## A search among crystals of space group I4/mmm for a chosen mean nearest-neighbour distance

Goal: a mean nearest-neighbour distance of 2.41 Å, to within 0.03 Å. The candidates are 13 crystals of space group I4/mmm. MACE-MPA-0 calculations in MACE are run for one at a time. Known beforehand is the mean atomic mass of each candidate:

```
candidate     mean atomic mass (u)
CaO2                          24.0
CsRbK2Nb4O12                  43.0
TiNb2N3                       45.9
ZrFe2Si2                      51.8
V7Ni                          51.9
NiIrRu2                      113.3
NdAu2Si2                     118.9
Y2PdO4                        49.7
Sr2RuO4                       48.6
Sr3Zr2O7                      46.4
Li2CN2                        10.8
SrCo2P2                       53.5
P2TeO2                        44.3
```

A rule from earlier results applies to crystals of space group I4/mmm. Those with a higher mean atomic mass mostly have a larger mean nearest-neighbour distance. So the mean atomic mass guides the choice.

For NdAu2Si2, the first candidate, the calculation gives 2.63 Å. That is too high. So a crystal with a lower mean atomic mass comes next: NiIrRu2, whose mean atomic mass is 113.3 u. It gives 2.66 Å. NiIrRu2 did not follow the trend. Its result lies further from the target. Clearly mean atomic mass is only part of the picture. The search goes on. Since the result lies above the target, a crystal with a lower mean atomic mass is taken next: SrCo2P2, at 53.5 u, which gives 2.42 Å. That is close enough to 2.41 Å. The search ends after three runs.